**Matching a chosen transverse speed of sound within a set of crystals of space group Pmn2_1 that contain oxygen**

The question here is which of 11 crystals of space group Pmn2_1 that contain oxygen has a transverse speed of sound of 2.746 km/s, within 0.050 km/s. We calculate the transverse speed of sound one candidate at a time, with PBEsol in the unnamed code. To guide the choice, here is the known mean atomic mass of each candidate.

```
candidate  mean atomic mass (u)
TiVO4                        27
VWO4                         50
YSc3O6                       32
CdBi2O6                      70
VSnO4                        39
YScO3                        36
YTaO4                        56
GdYSc2O6                     43
TiWO5                        45
ScTaO4                       48
ZrGeO4                       38
```

In earlier results for crystals of space group Pmn2_1 that contain oxygen, the transverse speed of sound was mostly lower where the mean atomic mass was higher. We use that to pick the next candidate.

1. We start with TiWO5, which gives 3.079 km/s.
2. The result is above the target. Next is VWO4, whose mean atomic mass is higher at 50 u, and it comes out at 2.719 km/s.

The result lies within the tolerance, which makes this crystal the answer.